The aim is the biaxial strain in the (001) plane giving NiPt3Si4 (Pm) a density of 10.86 g/cm³, within 0.01 g/cm³, found by PBE calculations in VASP. Values exist only at -1.5, -1, -0.5 and 0 %, with no intermediate settings.

At 0 % the result is 10.75 g/cm³. It is known that stretching a crystal usually lowers its density. As the value obtained so far is too low, -1 % is chosen next and yields 10.86 g/cm³. As this lies within the tolerance, no further runs are needed. The search took two runs.